**Which biaxial strain in the (001) plane brings LuCu5 (F-43m) to the desired strain normal to the plane**

I looked for the biaxial strain in the (001) plane at which LuCu5 (F-43m) has a strain normal to the plane of -1.48 %, allowing 0.20 % either way, using PET-OMAD-S in UPET 0.3.1. Please keep in mind that the runs are restricted to -2, -1, +1 and +2 %.

The calculation at -2 %, the first of the series, gave 2.12 %. It is known that a crystal that is stretched in a plane usually gets thinner across it. As the value was too high, the next run used -1 %, and the result was 1.05 %. The last two runs, joined by a straight line, suggest about +1.4 %. At +1 %, the nearest setting available, the result was -1.05 %. That moved in the right direction but fell short, so the next run was further on, at +2 %, giving -2.08 %. The target of -1.48 % falls between the results for the neighbouring settings +1 % and +2 %. Since neither result is within the tolerance, no setting qualifies. The best available is +1 %, with -1.05 %, and a linear estimate between the two results gives about +1.4 %.